Among 11 films with (001) faces that contain silicon, one is sought whose work function is 4.805 eV, within 0.040 eV. Each candidate is calculated in turn, using PBEsol in GPAW. Below, the mean nearest-neighbour distance of each candidate is given. All values stem from earlier calculations.

| candidate | crystal structure | film | mean nearest-neighbour distance (Å) |
|---|---|---|---|
| NiSi(001) | P2_13 | 8.9 Å | 2.31 |
| NiRuSi2(001) | P2_1 | 13.7 Å | 2.36 |
| Ta3Si2Ge4(001) | C222 | 13.3 Å | 2.61 |
| RuSi(001) | P2_13 | 7.0 Å | 2.42 |
| Ti2WSi6(001) | C222 | 12.9 Å | 2.55 |
| CsSi(001) | Cmcm | 5.8 Å | 2.90 |
| Co2SiGe(001) | P2_1 | 13.5 Å | 2.30 |
| ZrSi2(001) | Cmcm | 5.5 Å | 2.53 |
| NbW2Si6(001) | Fmmm | 20.5 Å | 2.59 |
| WMo2Si6(001) | C222 | 6.6 Å | 2.52 |
| HfSi(001) | Pnma | 15.6 Å | 2.55 |

The choice is guided by earlier results. For films with (001) faces that contain silicon, those with a larger mean nearest-neighbour distance mostly show a smaller work function.

1. The first calculation is for CsSi(001). Its work function is 2.567 eV.
2. Since this is too low, NiSi(001) is chosen next. Its mean nearest-neighbour distance, 2.31 Å, is smaller. It gives 4.787 eV.

This is the crystal that was looked for. The search ends here.